## Selecting from crystals of space group I4mm by formation energy

This search goes through 12 crystals of space group I4mm to find one whose formation energy is -2.7914 eV/atom, within 0.0900 eV/atom. Candidates are run one at a time with PBEsol in GPAW 26.7.0. For each candidate, the mean nearest-neighbour distance is already available from earlier calculations. The values are as follows.

```
candidate,mean nearest-neighbour distance (Å)
GaCuSn,2.70
BaRh2AsP,2.56
Hf4Si4TeS3,2.60
KMnTlF4,2.25
FeCoPd,2.48
CaIrSi3,2.50
InCuSn,2.82
SrTi2PbO6,2.04
InAgSi,2.84
AlCuSn,2.68
Zr3HfSi4Se2S2,2.62
In4Bi3P,2.87
```

The search is guided by a trend seen in earlier results for crystals of space group I4mm. Those with a larger mean nearest-neighbour distance mostly also have a higher formation energy.

Our first calculation, for BaRh2AsP, gives a formation energy of -0.9079 eV/atom. The result is above the target. We move to a crystal with a smaller mean nearest-neighbour distance, SrTi2PbO6 at 2.04 Å, and obtain -2.7953 eV/atom. That settles it after two runs: this crystal is the one we were looking for.